Screening films with (0001) faces for a given surface energy

This section identifies which of 9 films with (0001) faces reaches a surface energy of 1.435 J/m² to within 0.090 J/m². Each candidate is calculated in turn with LDA in CP2K 2026.2.

Earlier calculations give the mean nearest-neighbour distance for every candidate, as listed in the following table.

| candidate | crystal structure | film | mean nearest-neighbour distance (Å) |
|---|---|---|---|
| AlCoO3(0001) | R-3 | 8.6 Å | 1.797 |
| MgSnO3(0001) | R-3 | 9.4 Å | 1.984 |
| Te(0001) | P3_121 | 5.9 Å | 3.042 |
| VSi2(0001) | P6_222 | 6.3 Å | 2.457 |
| La2O3(0001) | P-3m1 | 12.1 Å | 2.405 |
| Al(0001) | P6_3/mmc | 16.5 Å | 2.790 |
| Ge3N4(0001) | P6_3/m | 4.6 Å | 1.756 |
| B6P(0001) | R-3m | 7.9 Å | 1.712 |
| Sb(0001) | R-3m | 14.7 Å | 2.901 |

For films with (0001) faces, earlier results indicate that the surface energy is mostly lower where the mean nearest-neighbour distance is larger. This trend guides the search.

The calculation begins with B6P(0001) and yields 3.184 J/m². To lower the result, we select Al(0001), with a larger mean nearest-neighbour distance of 2.790 Å. Its value is 0.972 J/m². From the last two results, a linear estimate suggests a mean nearest-neighbour distance of about 2.564 Å. Among the remaining crystals, VSi2(0001) (2.457 Å) is closest, and its value is 2.541 J/m². The results indicate that the wanted crystal should have a mean nearest-neighbour distance between 2.457 Å and 2.790 Å, in line with the rule used to select candidates. None of the candidates not yet computed lies in this range. The closest value obtained was 0.972 J/m², for Al(0001), with 1.435 J/m² as the target. The search comprised three runs in total.